**Identifying a crystal with a target maximum zone-centre phonon frequency without LO shift among crystals that contain copper**

We sought, among 10 crystals that contain copper, a crystal with a maximum zone-centre phonon frequency without LO shift of 250.9 cm⁻¹ to within 20.0 cm⁻¹. Candidates were calculated one after another with AM05 using SIESTA.

For each candidate, the mean nearest-neighbour distance is already available from earlier calculations and is given in the table below.

```
candidate     structure  mean nearest-neighbour distance (Å)
CaCuP          P6_3/mmc                               2.5505
Cu2O              Pn-3m                               1.8343
Ba2CuClO2          R-3m                               2.3079
GaCuO2         P6_3/mmc                               1.8883
NaCu2Br3           Cmcm                               2.6157
CdCuO2           P4/mmm                               2.0533
MgCuO2            P-6m2                               2.0156
LaCuSO           P4/nmm                               2.3733
In2Cu      antifluorite                               2.7193
Cu3AgO2            R-3m                               1.8950
```

For crystals that contain copper, earlier results indicate that the maximum zone-centre phonon frequency without LO shift is mostly lower where the mean nearest-neighbour distance is larger. The search made use of this relation.

1. For Cu2O, the first candidate, the calculation yields 648.9 cm⁻¹.
2. To lower the result, we selected a crystal with a larger mean nearest-neighbour distance: CaCuP, at 2.5505 Å. Its calculation yields 315.9 cm⁻¹.
3. Linear estimation from the two most recent results points to a mean nearest-neighbour distance of about 2.6903 Å. Among the remaining crystals, In2Cu, with 2.7193 Å, is closest and gave 168.5 cm⁻¹.
4. Fitting a straight line to the last two points, the target corresponds to a mean nearest-neighbour distance near 2.6249 Å. NaCu2Br3, at 2.6157 Å, is the nearest candidate left and yields 217.3 cm⁻¹.

The search concluded without a match. On the basis of the results obtained and the rule that guided the selection, the desired crystal should have a mean nearest-neighbour distance between 2.5505 Å and 2.6157 Å, but none of the untried candidates falls within this interval. The closest result was that of NaCu2Br3, at 217.3 cm⁻¹.